Among 17 crystals that contain cadmium, the task is to find one with an effective electron mass of 0.352 mₑ, within 0.010 mₑ. The effective electron mass is calculated with PBE in SIESTA 5.4.2, one candidate at a time. The table below lists the band gap of every candidate, taken from earlier calculations.

| candidate | structure | band gap (eV) |
|---|---|---|
| Mg3CdHg2Te6 | Pm | 0.8 |
| CdZnS2 | P3m1 | 1.5 |
| ZnCd3Se2S2 | Pm | 0.8 |
| Cd4TeS3 | Amm2 | 0.3 |
| Zn4CdSe4S | R3m | 0.9 |
| MgZn2CdTe4 | Pm | 1.3 |
| Mg2ZnCdO4 | Amm2 | 1.5 |
| Cs2CdPbBr3Cl3 | Cmmm | 1.7 |
| AlInCdO4 | R3m | 0.9 |
| Mg6Zn3CdO10 | Pm | 2.3 |
| Mg3CdSe2S2 | P3m1 | 2.2 |
| TiCd2SnO6 | R3 | 1.9 |
| HfCd2SnO6 | I4/m | 1.1 |
| ZrCdO3 | R32 | 2.3 |
| In2Cd3SiO8 | Cm | 0.4 |
| MgCdSnO3 | Pmm2 | 0.7 |
| CdSiO3 | Pmn2_1 | 1.7 |

Earlier results for crystals that contain cadmium show that those with a larger band gap mostly have a larger effective electron mass. This guides the choice of candidates.

A first calculation for AlInCdO4 gives an effective electron mass of 0.198 mₑ. That is too low. A candidate with a larger band gap is needed, so Cs2CdPbBr3Cl3 (1.7 eV) comes next and gives 0.342 mₑ. That value is close enough to 0.352 mₑ, so this crystal is the one sought, found after two runs.